### Locating the strain along [100] under uniaxial stress that yields the required volume per atom in Si3Ge3Sn2 (Cm)

At which strain along [100] under uniaxial stress does the volume per atom of Si3Ge3Sn2 (Cm) come to 24.361 Å³, within 0.030 Å³? Calculations with PBEsol, run in VASP, are used to find out. The settings open to calculation are limited to -2, -1, 0, +1 and +2 %.

Starting at 0 %, the result is 24.223 Å³. At this stage the result is too low. It is known that stretching a crystal usually gives it more volume, so the search moved to +2 %, which gave 24.534 Å³. On a linear estimate from the two latest runs, the target lies near +0.9 %. The nearest setting is +1 %, giving 24.377 Å³. The result is within the tolerance, and no further runs are needed.